The question here is at which biaxial strain in the (100) plane the density of states near the Fermi level of Zr2TeN (Pmm2) comes within 0.008 states/eV per atom of 0.579 states/eV per atom. I answered it with PBE calculations in VASP. Calculations are possible at -3, -1.5, 0, +1.5 and +3 % only, and at no other setting.

My first run was at +1.5 %, and the result is 0.646 states/eV per atom. The value is too high. With a single run the direction is not yet clear, so I tried +3 % next, which gives 0.798 states/eV per atom. That moved away from the target, so the next run was on the other side, at 0 %. The result is 0.585 states/eV per atom. This is within the tolerance, so I ended the search here.